For AlGaIn2P4 (P-4m2), I searched for the biaxial strain in the (001) plane that brings the in-plane stress to 0.490 GPa ± 0.090 GPa. All runs used GFN1-xTB in tblite. I can only run calculations at the following settings: -1, -0.5, +0.5 and +1 %.

At +1 %, the first result was 0.871 GPa.

The last value was too high. Because more stretching needs more tensile stress, I chose −0.5 % for the next run, and it gave −0.471 GPa.

The linear estimate from the two latest runs is +0.57 %. Taking the nearest setting, +0.5 %, I obtained 0.445 GPa.

The result lies within the tolerance of the target, so no further runs are needed.